Using VASP 6.6.1 with r2SCAN, we determine the biaxial strain in the (111) plane at which the Fermi velocity of LuH2 (fluorite) comes to 7.691 ×10⁵ m/s, allowing a tolerance of 0.005 ×10⁵ m/s. Runs are limited to -1, -0.5, 0, +0.5 and +1 %, and no intermediate settings are available.

The initial calculation at 0 % yields 7.667 ×10⁵ m/s. Because this is below the target and one run cannot show the trend, a second run at -1 % is needed. It yields 7.713 ×10⁵ m/s.

The last two results define a straight line that meets the target at about -0.52 %. At -0.5 %, the nearest setting available, the value is 7.692 ×10⁵ m/s. This agrees with the target of 7.691 ×10⁵ m/s within the tolerance, and the search ends after three runs.